### Selecting from crystals that contain germanium by maximum zone-centre phonon frequency without LO shift

Goal: a maximum zone-centre phonon frequency without LO shift of 399 cm⁻¹ (tolerance 20 cm⁻¹) among 11 crystals that contain germanium. Method: MACE-MPA-0 in MACE, one candidate per run. I start from the volume per atom of the candidates, which earlier calculations have already determined. The values are listed below.

| candidate | volume per atom (Å³) |
|---|---|
| CuGeSe3 (R3c) | 21.2 |
| SiGe6O8 (F-43m) | 16.0 |
| Ge7Sn5 (Cm) | 28.2 |
| HfGeO4 (P2_1/c) | 11.1 |
| Si2Ge3PbN8 (Pm) | 12.8 |
| WGe2PbO8 (Cmm2) | 11.7 |
| AlCoRuGe (P4mm) | 12.7 |
| Cu4GeP10 (R3m) | 17.3 |
| Si6GeC5 (P31m) | 12.2 |
| Co2Ni2SiGe3 (Pm) | 13.1 |
| ZnCr6GeC2 (P4/mmm) | 11.4 |

Earlier results for crystals that contain germanium link the two properties: a larger volume per atom mostly means a lower maximum zone-centre phonon frequency without LO shift. I pick the candidate accordingly.

I began with SiGe6O8, whose maximum zone-centre phonon frequency without LO shift I calculated as 806 cm⁻¹. Since the value exceeds the target, I took Ge7Sn5, whose volume per atom is larger at 28.2 Å³. The result was 235 cm⁻¹. To bring the value up, I picked CuGeSe3, with a smaller volume per atom (21.2 Å³), and got 163 cm⁻¹. For CuGeSe3 the value moved the wrong way, so the volume per atom is only a rough guide. The search continued. Since the value falls short of the target, I took Cu4GeP10, whose volume per atom is smaller at 17.3 Å³. The result was 395 cm⁻¹. This is the crystal the search was meant to find, and no further candidates need checking.